Finding the pressure that gives Ni2Si (P6_3/mmc) a target volume per atom

This page tracks a search for the pressure that brings the volume per atom of Ni2Si (P6_3/mmc) to 10.016 Å³ within 0.030 Å³, with each run done in Quantum ESPRESSO at the PBEsol level. The settings open to us are 0, 5, 10 and 15 GPa, and no runs are possible in between.

The search begins at 0 GPa, where the value is 10.620 Å³. Our current value is too high. Physics points the way here: pressure lowers the volume per atom. Following that, we moved to 10 GPa and obtained 10.197 Å³.

Fitting a straight line through the two most recent results gives about 14.3 GPa, and the nearest setting, 15 GPa, yields 10.026 Å³. The result is within the tolerance, which completes the search after three runs.